Search among crystals of space group Amm2 for a target band gap

To identify which of 16 crystals of space group Amm2 reaches a band gap of 3.000 eV, within 0.200 eV, the candidates are calculated in turn with HSE06 in VASP 6.6.1. Prior to these calculations, the structures had been relaxed with PBEsol.

Known values of the mean atomic mass are given for all candidates in the following table.

<table>
<tr><th>candidate</th><th>mean atomic mass (u)</th></tr>
<tr><td>WMoSe6</td><td>94.20</td></tr>
<tr><td>K2TaNbO6</td><td>44.80</td></tr>
<tr><td>Al2Ga2As3P</td><td>56.14</td></tr>
<tr><td>HfGeO4</td><td>52.52</td></tr>
<tr><td>WMoO6</td><td>46.97</td></tr>
<tr><td>KScHf2O6</td><td>53.70</td></tr>
<tr><td>Pb10Te3Se3S4</td><td>141.00</td></tr>
<tr><td>Ba2TiPbO6</td><td>62.57</td></tr>
<tr><td>BaTi2SnO6</td><td>44.78</td></tr>
<tr><td>CsNbS3</td><td>64.40</td></tr>
<tr><td>Zn2Cu4SiGeSe8</td><td>69.84</td></tr>
<tr><td>ZnCd2HgS4</td><td>77.38</td></tr>
<tr><td>MgZnCd2O4</td><td>47.31</td></tr>
<tr><td>Cu4Hg2GeSnSe8</td><td>92.40</td></tr>
<tr><td>ZnCoCu4Pb2Se8</td><td>89.04</td></tr>
<tr><td>Sn6SeS5</td><td>79.29</td></tr>
</table>

It is known from earlier results for crystals of space group Amm2 that the band gap is mostly smaller when the mean atomic mass is higher. The search is directed accordingly. The search starts with CsNbS3, giving 1.710 eV. The value lies below the target. The next candidate, K2TaNbO6, has a lower mean atomic mass (44.80 u) and yields 3.110 eV. K2TaNbO6 meets the target with 3.110 eV, after two runs.